### Matching a required ionisation energy within a set of films that contain sodium

This search targets an ionisation energy of 6.52 eV (within 0.10 eV) among 13 films that contain sodium. I calculate candidates one by one with r2SCAN in VASP. Before these calculations, I relaxed the crystal structures with a different method, PBEsol. I start from the band gap values of the candidates, known from earlier calculations and collected in the following table.

| candidate | crystal structure | film | band gap (eV) |
|---|---|---|---|
| NaLiAl2O4(010) | C2/m | 7.1 Å | 3.795 |
| NaPN2(110) | I-42d | 8.8 Å | 3.367 |
| NaCoO2(11-20) | R-3m | 8.7 Å | 0.456 |
| NaBr(110) | rock salt | 4.2 Å | 4.687 |
| Na2O(111) | antifluorite | 19.2 Å | 2.097 |
| NaHO(010) | P2_1/m | 6.7 Å | 3.231 |
| NaLiS2(010) | C2/m | 11.4 Å | 1.407 |
| KNaI2(11-20) | R-3m | 4.7 Å | 4.387 |
| Na2Mg2SbAs(110) | Pmma | 9.0 Å | 1.353 |
| Na3PS4(001) | – | 14 Å, S at the surface | 2.867 |
| NaBiTe2(11-20) | R3m | 10.5 Å | 1.195 |
| NaLi9O5(311) | – | 14 Å, Na at the surface | 1.786 |
| NaYSO(11-20) | P3m1 | 8.5 Å | 3.332 |

Earlier results for films that contain sodium show that those with a larger band gap mostly have a higher ionisation energy. I use this trend to guide the choice of the next candidate.

1. A first calculation for Na2O(111) yields 3.16 eV.
2. With the result below the target, I move to NaBr(110), whose band gap of 4.687 eV is larger. The calculation gives 6.50 eV.

This crystal is the one sought, as its value is close enough to 6.52 eV to meet the tolerance.